## Search among crystals that contain gallium for a target maximum zone-centre phonon frequency without LO shift

The aim was to find which of 9 crystals that contain gallium had a maximum zone-centre phonon frequency without LO shift of 595.80 cm⁻¹, within 20.00 cm⁻¹. The maximum zone-centre phonon frequency without LO shift was calculated with MACE-MPA-0 in MACE 0.3.16 for one candidate at a time.

The following table records the bulk modulus of the candidates, taken from calculations made earlier.

```
candidate   structure  bulk modulus (GPa)
BaMgGa         P4/nmm                24.1
Ga2Fe3Ag3        Pmmm               103.2
Ga4CdCuO8       F-43m               146.5
Sc2GaInS6          R3                79.9
Ti4Al3Ga         Pmmm               124.4
LiGaPb2O6       P-31m               129.7
GaIn2Sb3        P-3m1                47.0
Al2GaIn3N6         Cm               134.7
AlGa2PN2         P3m1               106.7
```

Earlier work on crystals that contain gallium had shown a general tendency for a higher bulk modulus to accompany a higher maximum zone-centre phonon frequency without LO shift, and the search followed this tendency.

Ti4Al3Ga was calculated first, and its maximum zone-centre phonon frequency without LO shift was found to be 310.41 cm⁻¹. As the value fell short of the target, the next candidate was Ga4CdCuO8, whose bulk modulus was higher at 146.5 GPa. The result was 687.59 cm⁻¹. A linear estimate based on the last two results gave a bulk modulus of about 141.1 GPa. The candidate Al2GaIn3N6, with 134.7 GPa, was closest and resulted in 697.96 cm⁻¹. Against the expected tendency, Al2GaIn3N6 gave a value further from the target, so the bulk modulus could not account for everything. To lower the result, a candidate with a lower bulk modulus was selected, namely LiGaPb2O6 (129.7 GPa). It gave 587.24 cm⁻¹. This result identified the crystal that had been sought, after four runs.